Here the biaxial strain in the (001) plane is varied until the in-plane stress of Sc2SiGeO7 (Cm) lies within 0.6 GPa of −7.3 GPa. Every run uses rigid-ion Morse and the program LAMMPS. It should be borne in mind that the computations are limited to -3, -1.5, +1.5 and +3 %.

A first calculation at +1.5 % yields 2.9 GPa. Our value is too high at this stage. Since more stretching needs more tensile stress, the next setting to try is −1.5 %, and it gives −3.3 GPa. From a linear estimate, about −3.4 % should hit the target. The closest available setting is −3 %, and its result is −7.0 GPa. This is within the tolerance, so the search stops here.

The runs described above are listed in the table below, in the order in which they were carried out.

| strain (%) | in-plane stress (GPa) |
|---|---|
| 1.5 | 2.9 |
| −1.5 | −3.3 |
| −3 | −7.0 |